The aim is to find, among 13 crystals that contain titanium, one with a density of 12.140 g/cm³ within 0.300 g/cm³. Candidates are calculated one after the other with r2SCAN in the unnamed plane-wave code.

The table below gives the known mean atomic mass of every candidate.

| candidate | structure | mean atomic mass (u) |
|---|---|---|
| TiNb2MoN4 | P3m1 | 48.21 |
| TiCu | R-3m | 55.71 |
| TiPt2Mo5 | P-4m2 | 114.72 |
| BaTiS3 | cubic perovskite | 56.28 |
| MgTiN2 | R-3m | 25.05 |
| Ti5Ru3 | P4/mmm | 67.82 |
| TiO2 | P6_422 | 26.62 |
| TiC | zinc blende | 29.94 |
| TiAlIrRu | P4mm | 92.03 |
| TiTa2NbGe4 | I-4m2 | 99.15 |
| TiSnPb2O6 | P4/mmm | 67.70 |
| TiTa2N3 | Amm2 | 75.30 |
| TiVO4 | I-4m2 | 27.13 |

For crystals that contain titanium, earlier results indicate that the density is mostly higher where the mean atomic mass is higher. The choice of candidates follows this.

The search begins with Ti5Ru3. Its density is 7.535 g/cm³.

This is too low, so a crystal with a higher mean atomic mass is next: TiTa2NbGe4, with a mean atomic mass of 99.15 u. It gives 9.268 g/cm³.

Being below the target, this calls for a higher mean atomic mass. TiPt2Mo5, at 114.72 u, gives 12.270 g/cm³.

With a result inside the tolerance, this is the crystal sought, found after three runs.